This search determines the biaxial strain in the (010) plane that brings the mean nearest-neighbour distance of SrHfRu4Si4 (C2/m) to 2.4658 Å, within 0.0010 Å. Calculations use PET-MAD-S 1.6 and are performed in UPET. Runs are available only at the following settings: -1.6, -0.8, 0, +0.8 and +1.6 %.

First run: setting 0 %, result 2.4761 Å. The current result is too high. It is known that stretching a crystal usually moves its atoms apart. Accordingly, -0.8 % is chosen next. Result: 2.4661 Å. The search is terminated: the tolerance is satisfied after two runs.